The aim is to find the share of Si replaced by Sn that brings the volume per atom of SiGe (wurtzite) to 25.118 Å³ within 0.500 Å³. We calculate this with PET-MAD-S 1.6 in UPET. We compute this quantity only at 0, 33.3, 66.7, 83.3 and 100 %.

We start at 100 % and obtain 29.053 Å³. The search starts at one end of the range, where the value turns out too high. The remaining settings all lie on one side, and the run with 83.3 % returns 27.529 Å³.

The straight line through the two most recent points crosses the target at roughly 57 %. Running at 66.7 %, as close as the settings allow, gives 26.074 Å³. We continue in the same direction to 33.3 %, because the last step did not go far enough, and obtain 23.527 Å³. The results for 33.3 % and 66.7 % enclose the target of 25.118 Å³, but the available settings do not allow a closer approach. The nearest result comes from 66.7 % and equals 26.074 Å³. Linear interpolation gives an estimate of about 54 % for the target.